At what biaxial strain in the (0001) plane does the effective hole mass of Mo2TeSeS2 (P3m1) reach 1.057 mₑ within 0.010 mₑ? Runs with PBE+rVV10L in VASP settle this. Calculations are available only at -0.5, 0, +0.5 and +1 %, so the answer must be chosen from these settings.

A first calculation at 0 % yields 1.139 mₑ. The value is above the target. As a single point gives no direction, the next run is at +0.5 %, which yields 1.052 mₑ. The target of 1.057 mₑ is thereby reached within the tolerance, after two runs in total. By interpolation, a value of precisely 1.057 mₑ is expected near +0.471 %.